Which of 9 films that contain platinum has a surface energy of 1.7 J/m², within 0.1 J/m²? Each candidate is calculated in turn. The calculations use MEAM in LAMMPS. Earlier calculations supply the mean nearest-neighbour distance. The table gives it for every candidate.

| candidate | crystal structure | film | mean nearest-neighbour distance (Å) |
|---|---|---|---|
| Cu3Pt(111) | Cu3Au type | 6.4 Å | 2.582 |
| VPt2(010) | Immm | 9.4 Å | 2.679 |
| NiPt(10-10) | R-3m | 5.4 Å | 2.501 |
| Al2Pt(111) | antifluorite | 6.8 Å | 2.526 |
| Pt2Mo(001) | Immm | 8.3 Å | 2.692 |
| CuPt(11-20) | R-3m | 8.2 Å | 2.553 |
| Cu5Pt(010) | Cmmm | 10.8 Å | 2.554 |
| Ni5Pt(100) | C2/m | 6.1 Å | 2.484 |
| TiPt3(111) | Cu3Au type | 11.3 Å | 2.775 |

The candidates are films that contain platinum. For such films that contain platinum, earlier results link a larger mean nearest-neighbour distance with a higher surface energy in most cases. The choice relies on this link.

First candidate: VPt2(010). The calculation gives 2.7 J/m². That is too high. The next candidate has a smaller mean nearest-neighbour distance. It is Al2Pt(111), with a mean nearest-neighbour distance of 2.526 Å. It gives 0.5 J/m². The last two results define a straight line. It reaches the target at a mean nearest-neighbour distance of roughly 2.609 Å. Cu3Pt(111), at 2.582 Å, is the nearest remaining crystal. It yields 1.4 J/m². After three runs, the search stops. The wanted crystal should have a mean nearest-neighbour distance from 2.582 Å to 2.679 Å. That follows from the results and the rule used so far. No candidate left to try lies in this interval. The closest result is that of Cu3Pt(111), with 1.4 J/m².